The share of Te replaced by Se at which the mean nearest-neighbour distance of PtMo3Te8 (Pmm2) reaches 2.649 Å, within 0.010 Å, is sought by calculations with rVV10 in the unnamed plane-wave code. No settings other than 0, 37.5, 50, 75 and 100 % were considered in the runs.

The search is started at 100 %, which gives 2.577 Å. The first run was made at the extreme setting and gave a value that is too low, so only settings on one side remain. The next run, at 50 %, gives 2.643 Å. The target is thus met within the tolerance after two runs.